Target: a band gap of 4.80 eV, within 0.10 eV. The candidates are 11 crystals of space group P6_3mc. Their band gap is calculated one by one with SCAN in VASP. The crystal structures were relaxed beforehand with PBE. For all candidates, the mean atomic mass is known in advance. The values follow.

```
candidate  mean atomic mass (u)
SiGeO4                    27.45
LiZnSb                    64.69
ScVSbP                    62.16
ZnS                       48.72
MgSe                      51.64
MgZn2O3                   33.84
Sc3GaN4                   32.58
HgS                      116.33
AgSnN                     80.20
GePb2C                   124.76
MoN                       54.98
```

The candidates are crystals of space group P6_3mc. For such crystals of space group P6_3mc, earlier results link a higher mean atomic mass with a smaller band gap in most cases. The choice relies on this link.

First candidate: MoN. The calculation gives 0.00 eV.

The value falls short. A lower mean atomic mass should help. SiGeO4 has 27.45 u and gives 4.74 eV.

This crystal is the one sought. The search ends.